## Tuning the mean nearest-neighbour distance of Zn3Ni3Ge2 (Pmm2) by shear strain between [001] and [010]

We run UPET 0.3.1 with PET-OMAD-S at several values of the shear strain between [001] and [010] until the mean nearest-neighbour distance of Zn3Ni3Ge2 (Pmm2) lies within 0.0005 Å of 2.4768 Å. The setup permits runs at 0, +1.12, +2.25 and +3.38 %. No intermediate or further settings enter the calculation.

Starting at 0 %, we find 2.4870 Å. An extreme setting opens the search, and its result exceeds the target. The remaining candidates therefore all lie on one side. The protocol now runs +2.25 % and records 2.4817 Å. A linear estimate from the last two runs places the target near +4.3 %. We run at +3.38 %, the closest setting available, and obtain 2.4768 Å. The result meets the target of 2.4768 Å within the tolerance, so the search stops here.